Among 8 crystals that contain silicon, we look for a transverse speed of sound of 4.43 km/s, allowing 0.06 km/s. Candidates are calculated one after another with rigid-ion Morse in LAMMPS. We start from the volume per atom of the candidates, as found in earlier calculations.

```
candidate         volume per atom (Å³)
SiGeO4 (F-43m)                    18.9
SnSiO4 (Pnc2)                     10.5
ZrSi2SnO8 (Cm)                    24.2
TiSiO4 (C222_1)                   18.9
SiO2 (P6_222)                     13.8
SiGe2SnO8 (P2/m)                   9.7
ZrSi2O6 (C2/c)                    12.6
SiSn3O8 (C2)                      12.4
```

Since earlier results for crystals that contain silicon mostly pair a larger volume per atom with a lower transverse speed of sound, we choose candidates accordingly. SiGe2SnO8 comes first, and its transverse speed of sound is 4.73 km/s. The value is above the target. The next candidate should have a larger volume per atom. SiSn3O8 has 12.4 Å³, and it gives 3.29 km/s. The last two results point, on a straight line, to a volume per atom of about 10.3 Å³. The nearest remaining crystal is SnSiO4, with 10.5 Å³, giving 4.39 km/s. This crystal is the one we were looking for, and the search ends here after three runs.